**Finding the strain along [001] under uniaxial stress that gives Y3AlGa3InN8 (Pm) a chosen effective hole mass**

This section determines the strain along [001] under uniaxial stress that brings the effective hole mass of Y3AlGa3InN8 (Pm) to 2.37 mₑ within 0.01 mₑ. The calculations use PBE in VASP. The calculations cover only the settings 0, +1, +2 and +3 %.

The search opens with a run at 0 %. It yields 2.18 mₑ.

The search begins at one end of the available settings. The result lies below the target, which points the search inward. The run with +1 % follows and gives 2.30 mₑ.

From a linear estimate through the last two points, the target lies at about +1.6 %. At +2 %, the closest available setting, the calculation gives 2.38 mₑ.

This lies within the tolerance, and the search ends after three runs.